To find which of 10 crystals that contain germanium reaches a Young's modulus of 48 GPa (within 8 GPa), candidates were run one by one with PET-OMAD-S in UPET. Known values of the volume per atom, from earlier calculations, are as follows.

```
candidate              volume per atom (Å³)
Si7Ge2C (Cm)                          18.03
Zn3Pt4Ge3 (P2/m)                      16.22
ZrPdGe (half-Heusler)                 18.83
Li2AuGe (F-43m)                       14.47
Ge9Sn (R3m)                           23.95
TaWGe4 (Cmmm)                         15.39
LaInGe (P6_3/mmc)                     25.91
CdCu2GeTe4 (I-4)                      28.19
ZrGeO4 (Cmmm)                         11.10
GeSn4C3 (P-4m2)                       18.55
```

Within crystals that contain germanium, the volume per atom and the Young's modulus have tended to move in opposite directions: those with a larger volume per atom mostly have a lower Young's modulus. This informs the choice. Run 1: LaInGe, with 69 GPa. The value is above target. A larger volume per atom should help, so CdCu2GeTe4 (volume per atom 28.19 Å³) was run next and gives 49 GPa. That matches the target of 48 GPa, and the search ends after two runs.